### Target minimum optical phonon frequency among crystals of space group C2

The question here is which of the 11 crystals of space group C2 comes to a minimum optical phonon frequency of 27 cm⁻¹, to within 5 cm⁻¹. Calculations are done one candidate at a time, with PET-OMat-S in UPET. Earlier calculations give the following values of bulk modulus for the candidates:

| candidate | bulk modulus (GPa) |
|---|---|
| CdHg5S6 | 14 |
| Al8Ni2PtRu | 89 |
| Si3Ge3N8 | 216 |
| Fe5Ni3 | 158 |
| Ta2W2MoN5 | 350 |
| Ga3In2As5 | 54 |
| Fe3Ni3C2 | 216 |
| Al8Ag2PtRu | 106 |
| Ge7SnPb6 | 37 |
| Zr4Si7Ge | 117 |
| InAu10Bi | 110 |

The choice was guided by earlier results for crystals of space group C2: where the bulk modulus is higher, the minimum optical phonon frequency is mostly higher as well.

Starting with Zr4Si7Ge, the calculated minimum optical phonon frequency is 91 cm⁻¹. As the result exceeds the target, the next candidate has a lower bulk modulus. CdHg5S6 (14 GPa) yields 29 cm⁻¹. The search ends with this crystal, whose result is within the tolerance.